Which of 8 crystals of space group P-3m1 that contain carbon has a mean nearest-neighbour distance of 2.166 Å, within 0.007 Å, was determined by calculating the mean nearest-neighbour distance of the candidates one by one with rSCAN in VASP. The table below summarizes the mean atomic mass of the candidates, which was known prior to the search.

| candidate | mean atomic mass (u) |
|---|---|
| Ta2CN | 97.0 |
| Na2PdC2 | 35.3 |
| Ti3Nb3Al2C4 | 43.7 |
| Rb2PdC2 | 60.3 |
| MgTl2C2 | 91.4 |
| K2PdC2 | 41.7 |
| Cs2PdC2 | 79.3 |
| WMoC2 | 76.0 |

Among crystals of space group P-3m1 that contain carbon, a higher mean atomic mass has been found in earlier results to go mostly with a larger mean nearest-neighbour distance, and the selection was guided accordingly.

For Ta2CN, the first candidate, the mean nearest-neighbour distance was calculated as 2.193 Å.

This result is too high, so a crystal with a lower mean atomic mass was chosen next: MgTl2C2, whose mean atomic mass is 91.4 u. It gave 2.363 Å.

Contrary to expectation, the value obtained for MgTl2C2 lies further from the target, showing that the mean atomic mass alone does not govern the outcome. The search was continued. A crystal with a lower mean atomic mass was required, since the result was too high. For Rb2PdC2, with 60.3 u, the calculation yielded 2.165 Å.

Since this result lies within the tolerance, the search was concluded with this crystal.